The question was at which biaxial strain in the (0001) plane the strain normal to the plane of La (hcp) comes to −0.58 %, within 0.10 %. We answered it with PBEsol calculations in VASP 6.6.1. Calculations are available only at -1.6, -0.8, +0.8 and +1.6 %.

A first calculation at +1.6 % yielded −1.10 %.

So far the result is too low. It is known that a crystal that is stretched in a plane usually gets thinner across it. The search therefore moves to +0.8 %. There the value is −0.57 %.

With −0.57 % at +0.8 %, the target was reached.

From interpolation between the runs, exactly −0.58 % corresponds to about +0.815 %.